# What biaxial strain in the (100) plane brings Mg2GeSnO6 (Cm) to the wanted volume per atom

We look for the biaxial strain in the (100) plane that brings the volume per atom of Mg2GeSnO6 (Cm) to 11.73 Å³, allowing a deviation of 0.01 Å³. Each run uses rigid-ion Morse in LAMMPS 22 Jul 2025. Calculations can only be carried out at the following settings: -1.5, -1, -0.5 and 0 %.

The first run, at 0 %, gives 11.91 Å³. The value so far is too high. Since stretching a crystal usually gives it more volume, the next setting to try is -1 %, which gives 11.79 Å³. From a straight line through the two latest points, the target should be near -1.50 %. At -1.5 %, the nearest possible setting, we get 11.73 Å³. That result is close enough to 11.73 Å³, and the search stops after three runs.

The table below lists every run described above, in the order in which it was made.

| strain (%) | volume per atom (Å³) |
|---|---|
| 0 | 11.91 |
| -1 | 11.79 |
| -1.5 | 11.73 |